Which strain along [100] under uniaxial stress gives Al2SbP (P-4m2) a longitudinal speed of sound of 5.756 km/s, within 0.005 km/s? Calculations with PBEsol, carried out in Quantum ESPRESSO, settle this. Runs can be carried out at -2, -1, 0, +1 and +2 %, and at no other setting.

At 0 %, the first calculation gives 5.734 km/s.

The value so far falls short of the target. To find the direction, a second run is made at +1 %, which gives 5.711 km/s.

A linear estimate based on the two most recent runs gives about -1.0 %. The nearest setting available is -1 %, and the result there is 5.756 km/s.

This meets the target of 5.756 km/s within the tolerance. Three runs were needed in total.

The table below lists all runs described above. They appear in the order in which they were made.

| strain (%) | longitudinal speed of sound (km/s) |
|---|---|
| 0 | 5.734 |
| 1 | 5.711 |
| -1 | 5.756 |